# Search over biaxial strain in the (010) plane for the in-plane stress of HfZn2SnO6 (P2_1/c)

Calculations with MACE-MPA-0 in MACE were used to find the biaxial strain in the (010) plane at which the in-plane stress of HfZn2SnO6 (P2_1/c) came to -5.0 GPa, to within 0.9 GPa. Runs were available for -3, -1.5, +1.5 and +3 %, and only for these.

The first run, at +3 %, gave 8.5 GPa.

It is known that more stretching needs more tensile stress. With the value too high, -1.5 % was chosen next and gave -4.9 GPa.

This lay close enough to -5.0 GPa, and the search was ended after two runs.